Using r2SCAN+rVV10 in the unnamed code, I searched for the thickness of a film with (100) faces at which InTlS2 (I4/mcm) has a band gap of 1.356 eV, to within 0.020 eV. The available runs cover 3.9, 7.7, 11.6 and 15.5 Å and nothing in between.

My first calculation is at 7.7 Å. It gives 1.661 eV. The result lies above the target. I do not yet know which way to go, so I try 15.5 Å, which gives 1.311 eV. The target sits between the values at 7.7 Å and 15.5 Å. At 11.6 Å, in between, I get 1.363 eV. That is close enough, so no further runs were needed.

The table below gives every run, in the order in which I ran them.

| thickness (Å) | band gap (eV) |
|---|---|
| 7.7 | 1.661 |
| 15.5 | 1.311 |
| 11.6 | 1.363 |